The volume per atom of TiMo (Cmmm) should come to 15.348 Å³, within 0.008 Å³. I search over the strain along [001] under uniaxial stress, with PET-OMAD-S in UPET. Runs are possible at -1.5, 0, +1.5 and +3 % only.

At 0 % the result is 15.373 Å³. I need to correct a value that is too high. Given that stretching a crystal usually gives it more volume, the setting to try is -1.5 %. It yields 15.334 Å³. The results for -1.5 % and 0 % lie on either side of 15.348 Å³, and these two settings are neighbours. Both are outside the tolerance, so the search stops here. -1.5 % comes closest, with 15.334 Å³. A linear estimate gives -1.0 % for the target.